## Matching a wanted Young's modulus within crystals that contain antimony

Among 12 crystals that contain antimony, we look for one whose Young's modulus equals 51.19 GPa, within 9.00 GPa, calculating one candidate after another with GFN1-xTB in tblite 0.8.0.

From earlier calculations, the volume per atom of every candidate is already known:

| candidate | volume per atom (Å³) |
|---|---|
| AlGa6Sb2As5 (Cm) | 24.962 |
| Ga3InSbN3 (Pmm2) | 15.894 |
| Ga8Sb2As3P3 (Pm) | 24.583 |
| B4SbAsP2 (Cm) | 13.317 |
| Ga4SbAs2P (Cm) | 24.761 |
| Ga3SbAs3P (Pm) | 22.893 |
| AlGa7Sb2As6 (R3) | 22.692 |
| B5SbP4 (Imm2) | 12.746 |
| B5SbAs2P2 (Imm2) | 13.243 |
| In5SbP4 (I-4) | 27.774 |
| Al4SbAs2P (P-42m) | 22.375 |
| Al2Ga2SbAs3 (Cm) | 23.866 |

Among crystals that contain antimony, a larger volume per atom mostly goes with a lower Young's modulus, according to earlier results. The search uses this to choose among the candidates. The first candidate is Al2Ga2SbAs3, with a Young's modulus of 64.12 GPa. Since the value is too high, the next choice is Ga8Sb2As3P3, with a larger volume per atom of 24.583 Å³. The calculation returns 75.99 GPa. For Ga8Sb2As3P3, the rule of thumb fails: the result moves away from the target. The volume per atom is therefore only a rough guide, and we keep searching. Since the value is too high, the next choice is AlGa6Sb2As5, with a larger volume per atom of 24.962 Å³. The calculation returns 69.06 GPa. This is too high, so the next candidate has a larger volume per atom: In5SbP4, at 27.774 Å³. It gives 55.15 GPa. This crystal matches the target of 51.19 GPa, so no further candidate is needed.